The search concerns which of 11 crystals that contain indium has a density of 7.9 g/cm³ to within 0.2 g/cm³. Candidates are evaluated one by one using PBEsol in GPAW 26.7.0. For every candidate, the mean atomic mass is already available and is listed below.

| candidate | structure | mean atomic mass (u) |
|---|---|---|
| Ga2In2SbAs2P | C2 | 84 |
| Al2GaInS6 | R3 | 43 |
| TaInS2 | P-6m2 | 90 |
| GaIn3S6 | R3 | 61 |
| GaInCdSiAs4 | I-4 | 78 |
| RbIn3C5 | Amm2 | 54 |
| Al3InAs3P | Pm | 56 |
| Ga4In | P4/nbm | 79 |
| Sc2Al2InN5 | Immm | 33 |
| In7Bi | P-6m2 | 127 |
| InTl | R-3m | 160 |

In previous results for crystals that contain indium, the mean atomic mass and the density tend to rise together, so a higher mean atomic mass is taken to indicate a higher density when candidates are selected.

The search begins with Al3InAs3P, for which a density of 4.0 g/cm³ is calculated.

As the result is too low, In7Bi is calculated next, its mean atomic mass of 127 u being higher. It yields 8.0 g/cm³.

This result is within the tolerance, so this crystal was identified as the one sought.